# Which biaxial strain in the (001) plane brings ZnGa4CdO8 (C2/m) to the target band gap?

At which biaxial strain in the (001) plane does the band gap of ZnGa4CdO8 (C2/m) come to 2.27 eV, within 0.01 eV? We answer this with HSE06@PBE calculations in GPAW. The crystal structures used here had been relaxed beforehand with PBE. We can only run the calculation at -1, -0.5, 0, +0.5 and +1 %.

The starting point is 0 %, with a result of 2.33 eV. That is too high, and one run does not tell us which way to go, so we try a second run at +1 %. It gives 2.27 eV. With that, the result is within the tolerance and the search is done.